## Matching a target ionisation energy within films with (010) faces

The task is to find, among 8 films with (010) faces, one with an ionisation energy of 5.35 eV ± 0.09 eV. The candidates are calculated one after another with vdW-DF2 in SIESTA 5.4.2. Structural relaxation preceded the calculations and was done with PBEsol. The band gap of each candidate is known from earlier calculations and is listed below.

\begin{tabular}{lrrr}
\hline
candidate & crystal structure & film & band gap (eV) \\
\hline
PdSeS(010) & P2\_1/c & 5.7 Å & 0.57 \\
Ge3Sn(010) & P2\_1/m & 6.2 Å, H-capped & 1.60 \\
NaLiY2Se4(010) & C2/m & 10.1 Å & 1.41 \\
KIO3(010) & P2\_1/m & 12.7 Å & 3.37 \\
GaInN2(010) & Cm & 5.0 Å & 0.56 \\
YTaO4(010) & P2/c & 5.4 Å & 4.67 \\
CaCdS2O8(010) & Amm2 & 3.5 Å & 3.07 \\
Pb2O3(010) & Cmcm & 16.6 Å & 1.09 \\
\hline
\end{tabular}

Earlier results for films with (010) faces show that those with a larger band gap mostly have a higher ionisation energy. This guides the choice of candidates. The first candidate is NaLiY2Se4(010). Its ionisation energy comes out as 4.63 eV. A candidate with a larger band gap should bring the value up. The next one is Ge3Sn(010), whose band gap is 1.60 eV, and it gives 5.28 eV. The search ends here after two runs: this crystal meets the target.